For Th2Co17 (R-3m) we set out to find the strain along [11-20] under uniaxial stress at which its density reaches 10.05 g/cm³, within 0.01 g/cm³, by calculation with CHGNet 0.3.0 in the chgnet package. The calculations could only be carried out at -3, -1.5, 0, +1.5 and +3 %, so the answer has to be read from these settings.

A first run at +1.5 % yielded 9.92 g/cm³. Since stretching a crystal usually lowers its density, and the value found so far was too low, the search shifted to -1.5 %, where the result was 10.01 g/cm³.

From a linear estimate based on the last two runs we expected the target at about -2.8 %, so we ran at -3 %, the closest setting available, and obtained 10.05 g/cm³. Since this is within the tolerance, the search was complete.

All of the runs described above appear in the next table, listed in the sequence in which they were made.

\begin{tabular}{lr}
\hline
strain (\%) & density (g/cm³) \\
\hline
1.5 & 9.92 \\
-1.5 & 10.01 \\
-3 & 10.05 \\
\hline
\end{tabular}